## Finding the biaxial strain in the (001) plane that gives Mg3CuO4 (Pm-3m) a chosen volume per atom

We seek the biaxial strain in the (001) plane at which Mg3CuO4 (Pm-3m) has a volume per atom of 9.679 Å³, to within 0.010 Å³, and determine it with PET-OMat-S calculations in UPET. Calculations are available only at the following settings: -1, -0.5, 0, +0.5 and +1 %.

A first calculation at +0.5 % yields 9.620 Å³.

The value so far is too low. Since stretching a crystal usually gives it more volume, the next setting lies on the side that corrects this, and it is +1 %. It gives 9.677 Å³. The target of 9.679 Å³ is thus met within the tolerance, and the search ends.